We want the mean nearest-neighbour distance of Si3N4 (P31c) to equal 1.7287 Å, within 0.0004 Å. The setting we vary is the strain along [1-100] under uniaxial stress. Each run is a PBEsol calculation in the unnamed plane-wave code. Keep in mind that only a few settings are available. They are -3, -2, -1 and 0 %.

Our starting point is 0 %. There the calculation gives 1.7315 Å. The current value is too high. Here the physics helps, since stretching a crystal usually moves its atoms apart. The next setting is therefore -2 %. It gives 1.7262 Å. The last two runs define a straight line. That line hits the target near -1.1 %. We run at -1 %, the nearest setting, and obtain 1.7290 Å. We have hit the target within the tolerance. The search is over.